Here we look for a strain along the line at right angles to a shortest lattice vector under uniaxial stress that brings the electron affinity of WMoTe4 (single layer) to 3.619 eV. The tolerance is 0.005 eV. The runs use PBEsol in the unnamed code. Pick from -1.5, -0.75, 0, +0.75 and +1.5 %. Those are the only settings we can run.

Our first setting is 0 %. It gives 3.663 eV. This is above the target. One point alone shows no direction, so we add a run at +1.5 %. It gives 3.735 eV. Using a straight line through the last two runs, we expect the target near -0.92 %. The closest setting is -0.75 %, and it gives 3.634 eV. We moved in the right direction but fell short. So we go on to -1.5 %. It gives 3.622 eV. That falls within the tolerance. We are done after four runs.